Picking one of the sheets that contain iodine by its ionisation energy

Our task is to find a crystal. It should have an ionisation energy of 6.055 eV, within 0.060 eV. The candidates are 10 sheets that contain iodine, and we calculate them one by one with PBE+D3(BJ) in GPAW. Here is a table of the band gap for all candidates. The values come from earlier calculations.

<table>
<tr><th>candidate</th><th>form</th><th>band gap (eV)</th></tr>
<tr><td>TiPbI3Cl3</td><td>single layer</td><td>1.22</td></tr>
<tr><td>MgI2</td><td>turned 180°, I over I</td><td>3.82</td></tr>
<tr><td>CuAgI2</td><td>single layer</td><td>1.69</td></tr>
<tr><td>CaPb3I8</td><td>single layer</td><td>2.78</td></tr>
<tr><td>LiAuI4</td><td>single layer</td><td>0.83</td></tr>
<tr><td>CuI</td><td>single layer</td><td>2.05</td></tr>
<tr><td>MgCdI4</td><td>2 layers</td><td>2.30</td></tr>
<tr><td>SrIF</td><td>2 layers</td><td>4.50</td></tr>
<tr><td>CdGeI6</td><td>single layer</td><td>0.34</td></tr>
<tr><td>YBiI6</td><td>single layer</td><td>3.08</td></tr>
</table>

For sheets that contain iodine, a larger band gap mostly goes with a higher ionisation energy. Earlier results show this. It helps us pick the next candidate. First we calculate CaPb3I8. The result is 6.344 eV. The value lies above the target. The next candidate should have a smaller band gap. MgCdI4 has 2.30 eV, and it gives 6.244 eV. By a straight line through the last two points, the target lies near 1.39 eV in band gap. TiPbI3Cl3 (1.22 eV) is nearest and gives 6.320 eV. The result for TiPbI3Cl3 moved away from the target. This goes against the rule of thumb. So the band gap is not all that counts. We continue the search. Since the value is above the target, a crystal with a smaller band gap comes next. LiAuI4, whose band gap is 0.83 eV, yields 6.057 eV. Here we have found the crystal we were looking for. No more candidates need checking.